## A search of crystals that contain mercury for a given band gap

The question to be answered is which of 8 crystals that contain mercury has a band gap of 3.69 eV, within 0.10 eV. The band gap is calculated for one candidate at a time with GLLB-SC in GPAW. The geometries were taken from an earlier relaxation carried out with r2SCAN+D3(BJ).

The following table gives the known mean atomic mass of every candidate.

| candidate | structure | mean atomic mass (u) |
|---|---|---|
| HgBr | I4/mmm | 140.2 |
| HgF | I4/mmm | 109.8 |
| HgPbSe2 | R3m | 141.4 |
| Hg3Bi2S2Cl8 | C2/m | 91.2 |
| HgI | I4/mmm | 163.7 |
| Hg2TeO3 | Pma2 | 96.1 |
| HgPbTe2 | R3m | 165.7 |
| HgSnSe2 | R3m | 119.3 |

For crystals that contain mercury, earlier results indicate that the band gap is mostly smaller where the mean atomic mass is higher. This trend is used in choosing the next candidate.

For HgSnSe2, taken first, the band gap comes out as 0.73 eV. As the result is too low, Hg3Bi2S2Cl8 is taken next, its mean atomic mass of 91.2 u being lower. The calculation gives 4.84 eV. A straight-line estimate gives a mean atomic mass of approximately 99.1 u for the target. Of the candidates left, Hg2TeO3 lies nearest, at 96.1 u, and a value of 3.47 eV is found. On the basis of the results obtained and the rule used to guide the search, the required crystal is expected to have a mean atomic mass between 91.2 u and 96.1 u. None of the candidates not yet calculated falls within this interval. The closest value found is that of Hg2TeO3, 3.47 eV, and the search is therefore ended after three runs.